For CuSbSe2 (Pnma), we search for the biaxial strain in the (001) plane that gives a band gap of 0.64 eV, with a tolerance of 0.01 eV. The calculations use r2SCAN in VASP 6.6.1. The available settings are -1.5, 0, +1.5 and +3 %. Nothing in between can be computed.

We start at 0 % and get 0.73 eV.

That is too high. One run does not tell us which way to go, so we make a second run at +1.5 %, which gives 0.64 eV. The result lies within the tolerance, which completes the search.